## The net spin moment per atom of films that contain cobalt: finding a match to a target

Which of 13 films that contain cobalt has a net spin moment per atom of 1.231 μB, within 0.040 μB? The net spin moment per atom is calculated with PBEsol in VASP 6.6.1, one candidate at a time. The density of states near the Fermi level of the candidates, taken from earlier calculations, is listed below.

```
candidate	crystal structure	film	DOS within 0.2 eV of the Fermi level (states/eV per atom)
Co4Rh(010)	Immm	5.2 Å	1.67
CoCu2(100)	I4/mmm	6.1 Å	0.87
BeCo(110)	CsCl type	3.6 Å	1.26
CoNiPd(11-20)	–	8 Å, Pd at the surface	1.22
CoAgIr(100)	Imm2	6.7 Å	1.31
Co2C(001)	Pnnm	5.7 Å	1.29
CoCu2Ag(11-20)	P-6m2	7.8 Å	0.74
CdCoIrSi(110)	P4mm	8.0 Å	0.71
VAlCo2(110)	Heusler	6.0 Å	0.99
CoCuAg(11-20)	P3m1	4.0 Å	0.89
Co2NiPt3(100)	C2/m	13.1 Å	1.25
CoNiCu(010)	Imm2	3.5 Å	1.29
Co2Ni3(001)	Immm	12.2 Å	1.25
```

Among films that contain cobalt, a higher density of states near the Fermi level mostly goes with a larger net spin moment per atom, according to earlier results. The search uses this.

First comes CdCoIrSi(110), which gives 0.170 μB.

Too low. Moving to a higher density of states near the Fermi level, the next candidate is CoAgIr(100) (1.31 states/eV per atom), which yields 0.883 μB.

A linear estimate from the last two results points to a density of states near the Fermi level of about 1.60 states/eV per atom. The nearest remaining candidate is Co4Rh(010), at 1.67 states/eV per atom, which gives 1.575 μB.

No untried candidate has a density of states near the Fermi level between 1.31 states/eV per atom and 1.67 states/eV per atom, the range indicated by the results and the search rule. The search therefore ends without a hit. Of the crystals tried, Co4Rh(010) came closest, at 1.575 μB.